### Finding the biaxial strain in the (001) plane that sets the in-plane stress of NiIrRu2Si8 (P2/m)

We wish to know the biaxial strain in the (001) plane at which the in-plane stress of NiIrRu2Si8 (P2/m) comes to 0.783 GPa, give or take 0.100 GPa. Calculations with r2SCAN, carried out in VASP, will settle the question. Runs are available at -1, -0.5, +0.5 and +1 % only, so the answer must be sought among these settings.

A first calculation at -1 % yields -1.065 GPa. As the current value is too low and more stretching needs more tensile stress, the search moves to +0.5 %. This gives 0.758 GPa. This lies within the tolerance, so we are finished after two runs.